The aim of this series is to determine at which strain along [010] under uniaxial stress the transverse strain of WMo2 (Fmmm) reaches -0.3 %, within 0.1 %. Calculations with PBE in VASP are used to answer this. Calculations can be carried out only at the following settings: -2, -1, +1 and +2 %.

The initial run was made at -2 % and produced 0.6 %. The value obtained so far is too high. Since a crystal that is stretched in one direction usually shrinks across it, the next run was made at +1 %, which gives -0.3 %. This lies within the tolerance of the target, and the search is concluded after two runs.